At which pressure does the lattice parameter c of Mg2AsBr (R3m) come to 17.36 Å, within 0.20 Å? Calculations with vdW-DF-cx in SIESTA answer this. The settings that can be run are 0, 2, 4, 6 and 8 GPa, and nothing in between.

A first calculation at 0 GPa yields 20.72 Å. So far the result is too high, and it is known that pressure usually shortens the lattice parameters. The search therefore continues with 4 GPa and obtains 19.00 Å. From a linear estimate based on the last two runs, the target lies near 7.8 GPa. The closest setting we can use is 8 GPa, giving 17.39 Å. That is close enough to 17.36 Å to lie within the tolerance, so the search stops after three runs.

The table below lists every run described above, in the order in which they were made.

```
pressure (GPa)  c (Å)
0               20.72
4               19.00
8               17.39
```